Calculations with PET-OMAD-S in UPET are used to determine the share of Cd replaced by Zn at which CdSe (zinc blende) has a lattice parameter a of 5.64 Å, within 0.02 Å. Runs can be carried out at 0, 25, 50, 75 and 100 %, and at no other settings.

The search begins at 25 %, where the result is 5.97 Å. A second run at 0 % serves to find the direction, as the first value is too high. This run yields 6.08 Å. The last two runs, joined by a straight line, point to roughly 100 %. Since 100 % is the nearest setting available, it is calculated next and gives 5.64 Å. Since the target of 5.64 Å is met within the tolerance, the search stops here.

All calculations made in the course of the search appear in the following table, in chronological order.

| share replaced (%) | a (Å) |
|---|---|
| 25 | 5.97 |
| 0 | 6.08 |
| 100 | 5.64 |